### A screen of crystals that contain aluminium for a chosen band gap

To find which of 14 crystals that contain aluminium reaches a band gap of 2.3 eV within 0.2 eV, the candidates are calculated in turn with HSE06@PBE in GPAW. Before these calculations, the structures had been relaxed with a different method, PBE.

The following table gives the mean atomic mass of every candidate, which is known in advance.

```
candidate	mean atomic mass (u)
YAlN2 (Cm)	36
Y3Al2GaO9 (P-3m1)	36
AlGa2N3 (Imm2)	35
Al5Sb2As2P (Cm)	56
AlGa4P5 (I-4)	46
AlGa2N3 (Cmc2_1)	35
CdAl2O4 (spinel)	33
Al2GaInSb4 (Pm)	91
Al2GaBP4 (Cm)	32
KAlGeO4 (P6_3)	29
Al3BiSb2 (I-4m2)	89
NbAlPb2O6 (P4/mmm)	63
Y3Al3Sb2N8 (Pm)	44
Al2GaInSb4 (P-42m)	91
```

For crystals that contain aluminium, earlier results indicate that the band gap is mostly smaller where the mean atomic mass is higher. The search uses this to decide which candidate to try.

The first candidate is CdAl2O4, with a calculated band gap of 4.2 eV. The result is above the target. The search therefore moves to a crystal with a higher mean atomic mass, NbAlPb2O6 (63 u), which gives 2.5 eV. This value matches 2.3 eV within the tolerance, so this crystal is the one that was looked for.